**A screen of crystals of space group P3m1 by elastic constant C12**

Which of 11 crystals of space group P3m1 has an elastic constant C12 of 56.9 GPa, within 3.0 GPa? The elastic constant C12 is calculated for one candidate at a time. The calculations use PBE+D3(BJ) in VASP. Earlier calculations give the mean nearest-neighbour distance of each candidate. The table lists them.

| candidate | mean nearest-neighbour distance (Å) |
|---|---|
| Be3CS | 1.90 |
| Al4SeS3 | 2.35 |
| GaIn3S4 | 2.49 |
| ZnSiN2 | 1.78 |
| Zn2PBr | 2.37 |
| In2SeS | 2.60 |
| AlGaSeS | 2.40 |
| ReWTeSe3 | 2.56 |
| NaInI4 | 3.09 |
| Ga2SeS | 2.41 |
| Zn2BrN | 2.09 |

Earlier results cover crystals of space group P3m1. In them, the elastic constant C12 is mostly lower where the mean nearest-neighbour distance is larger. This helps decide which candidate to try. NaInI4 is calculated first. The result is 20.7 GPa. Too low. The next candidate needs a smaller mean nearest-neighbour distance. That is In2SeS, at 2.60 Å. Its result is 23.5 GPa. The value falls short. So the search moves to a smaller mean nearest-neighbour distance. Next is Al4SeS3, with 2.35 Å. It yields 28.3 GPa. The value is too low. The next crystal, Zn2BrN, has a smaller mean nearest-neighbour distance: 2.09 Å. It gives 55.8 GPa. This crystal meets the target of 56.9 GPa. The search is complete.